For LaCuSO (P4/nmm), the strain along [110] under uniaxial stress is sought at which its volume per atom comes to 16.57 Å³, within 0.02 Å³, by means of PET-MAD-S 1.6 calculations performed with UPET. Calculations are available only at -3, -1.5, 0, +1.5 and +3 %, so the answer can be given only in terms of these settings.

The first run, at 0 %, gives 16.74 Å³. It is established that stretching a crystal usually gives it more volume. As the value found up to this point is too high, the search continued at -1.5 %, where the calculation gave 16.66 Å³. The last two runs, joined by a straight line, suggest that the target lies at about -3.2 %. The next run therefore uses -3 %, the nearest setting available, and gives 16.57 Å³. This falls within the tolerance around the target of 16.57 Å³, so the search closes after three runs.

The table below summarises these runs, each listed in its place in the sequence of the work.

```
strain (%)  volume per atom (Å³)
0                          16.74
-1.5                       16.66
-3                         16.57
```